The target is a shear modulus of 36 GPa for Ga2Au (antifluorite), with a tolerance of 1 GPa. We vary the share of Ga replaced by Al and calculate each setting with PET-OMAD-S in UPET. For this question the available settings are 0, 37.5, 50, 75 and 100 %. Intermediate values cannot be run.

A first run at 0 % yields 12 GPa. Since the first run, at the very edge of the range, fell short of the target, the search could only move one way. The run at 37.5 % followed and returned 17 GPa. The result moved toward the target without reaching it. Going further, to 75 %, gives 29 GPa. Following a straight line through the last two runs leads to roughly 97 %. The closest available setting, 100 %, yields 36 GPa. That is close enough to the target of 36 GPa, and the search stops after four runs.